## Searching crystals that contain cadmium for a chosen shear modulus

The question: which of 10 crystals that contain cadmium has a shear modulus of 14.97 GPa, within 1.00 GPa? The shear modulus is calculated with MACE-MPA-0 in MACE, for one candidate at a time.

Below is the formation energy for each candidate. These values come from earlier calculations.

\begin{tabular}{lrr}
\hline
candidate & structure & formation energy (eV/atom) \\
\hline
Li8Cd4Pd3Sn & Pm-3m & -0.36 \\
ZnCdSn2O6 & Cm & -1.60 \\
Mg3Zn2CdO6 & P1 & -2.09 \\
Zn3CdHg2Se6 & Cm & -0.51 \\
CdO & zinc blende & -1.13 \\
Zn4CdO5 & Cm & -1.47 \\
MgCd2HgS4 & P1 & -0.71 \\
Cd2Hg2TeS3 & P3m1 & -0.32 \\
MgZn3Cd2O6 & P1 & -1.60 \\
Al2CdSO3 & R-3m & -2.03 \\
\hline
\end{tabular}

Among crystals that contain cadmium, a higher formation energy mostly goes with a lower shear modulus. We use this to choose the next candidate. Our first choice is CdO. The calculation gives 17.81 GPa. The result is above the target. We move to MgCd2HgS4, with a higher formation energy of −0.71 eV/atom. Its result is 14.76 GPa. So this crystal is the one sought. We stop here.